Which of 12 crystals of three elements has an effective hole mass of 1.05 mₑ, within 0.05 mₑ? This is answered by calculating the effective hole mass of one candidate at a time, with PBEsol in VASP 6.6.1.

Previous calculations provide the minimum direct gap of each candidate. They are summarised in the table below.

\begin{tabular}{lrr}
\hline
candidate & structure & minimum direct gap (eV) \\
\hline
Cd8SeS7 & P3m1 & 0.7 \\
Ga6AsN5 & P31m & 1.0 \\
Cs3I2Br & C2/m & 3.9 \\
YPtSb & half-Heusler & 0.4 \\
ScInN2 & Pmc2\_1 & 2.2 \\
Ga3Sb2As5 & Imm2 & 0.9 \\
KAlSe2 & C2/c & 2.7 \\
TiZnN2 & I-42d & 2.5 \\
Sr3SeO2 & P-3m1 & 1.8 \\
ZrHf2N4 & R3m & 0.8 \\
PtSnO4 & P2/m & 0.9 \\
Mg3ZnS4 & R-3m & 2.1 \\
\hline
\end{tabular}

For crystals of three elements, the minimum direct gap and the effective hole mass have mostly risen together in earlier results. Those with a larger minimum direct gap tend to have a larger effective hole mass, and this guides the choice.

1. The first candidate is ZrHf2N4, and its effective hole mass comes out as 0.61 mₑ.
2. The last result is too low, so a crystal with a larger minimum direct gap is next: Sr3SeO2, whose minimum direct gap is 1.8 eV. It gives 0.58 mₑ.
3. Sr3SeO2 did not follow the rule of thumb: its result lies further from the target. The minimum direct gap is therefore not all that matters. The search goes on. To bring the result up, the search picks a crystal with a larger minimum direct gap: KAlSe2 (2.7 eV). It gives 1.05 mₑ.

The search stops here, since this crystal is the one that was looked for.